**Biaxial strain in the (100) plane as a handle on the mean nearest-neighbour distance of Al2GaIn3Sb6 (Cm)**

Let's find, for Al2GaIn3Sb6 (Cm), the biaxial strain in the (100) plane at which the mean nearest-neighbour distance is 2.6801 Å, allowing 0.0010 Å either way. The calculations are done with PET-OMAD-S+D3(BJ) in UPET. The runs available to us cover -0.8, 0, +0.8 and +1.6 %, and nothing in between.

Our first run is at 0 %, and it returns 2.6681 Å.

So far the result is too low. We know that stretching a crystal usually moves its atoms apart. That points us to +0.8 %, which comes out at 2.6746 Å.

A straight line through the last two runs hits the target at about +1.48 %. The nearest available setting is +1.6 %, and there we get 2.6806 Å.

So we are within the tolerance of the target and can stop here.

Putting it all together, this table has each run in sequence, first to last.

```
strain (%)  mean nearest-neighbour distance (Å)
0                                        2.6681
0.8                                      2.6746
1.6                                      2.6806
```